Which of 12 crystals of three elements has a minimum direct gap of 5.009 eV, within 0.200 eV? The minimum direct gap is calculated with HSE06 in VASP, one candidate at a time. Before these calculations, all structures had been relaxed with PBEsol.

The candidates and their known mean atomic mass are as follows:

| candidate | mean atomic mass (u) |
|---|---|
| SrSnO3 (I4/mcm) | 50.9 |
| LiAlS2 (P3m1) | 24.5 |
| Li2GeSe3 (Cm) | 53.9 |
| NaNbS3 (Amm2) | 42.4 |
| Cd2TeSe (P3m1) | 107.8 |
| NbAlO4 (P2_1) | 30.6 |
| Mg3ZnSe4 (P3m1) | 56.8 |
| SrCaF4 (P4/mmm) | 33.9 |
| ZnCd3Te4 (P-43m) | 114.1 |
| LaScO3 (P6_3/mmc) | 46.4 |
| NaSnP (P6_3mc) | 57.6 |
| GaIn5N6 (P3m1) | 60.7 |

The choice is guided by earlier results for crystals of three elements: where the mean atomic mass is higher, values of minimum direct gap are mostly lower.

For SrSnO3, the first candidate, the minimum direct gap is 3.445 eV. The value is too low, so SrCaF4 is tried next for its lower mean atomic mass of 33.9 u. It gives 9.146 eV. A linear estimate from the last two results points to a mean atomic mass of about 46.2 u. The nearest remaining candidate is LaScO3, at 46.4 u, which gives 5.045 eV. Being close enough to 5.009 eV, this crystal ends the search.